### The volume per atom of Y2HfTiO7 (Cm) as a function of biaxial strain in the (010) plane, and where it hits the target

This search concerns Y2HfTiO7 (Cm): which biaxial strain in the (010) plane gives a volume per atom of 15.389 Å³, within 0.010 Å³? Each run is a SevenNet-l3i5+D3(BJ) calculation in SevenNet 0.13.0. Only the settings -3, -2, -1 and 0 % are available, so the search is limited to these values.

The search opens with a run at 0 %, which gives 15.572 Å³. The value so far is too high. Since stretching a crystal usually gives it more volume, we move to -2 %, which gives 15.392 Å³. That result is close enough to the target of 15.389 Å³, and we stop after two runs.